### Finding the strain along [111] under uniaxial stress at which BeSe (zinc blende) has the wanted density

At which strain along [111] under uniaxial stress does BeSe (zinc blende) reach a density of 4.216 g/cm³, within 0.004 g/cm³? We settle this with r2SCAN calculations done in VASP. We can run the calculation at -1.5, -0.75, 0, +0.75 and +1.5 %, but not at settings between these values.

At 0 %, the starting point, the result is 4.236 g/cm³. Our current value was too high. Physics helps here: stretching a crystal usually lowers its density. That fixes the side of the next setting, +1.5 %, and the run there gave 4.194 g/cm³. A linear estimate from the two most recent runs gives about +0.71 %. The nearest available setting is +0.75 %, which yields 4.215 g/cm³. This lies close enough to the target value of 4.216 g/cm³, so no further runs are needed.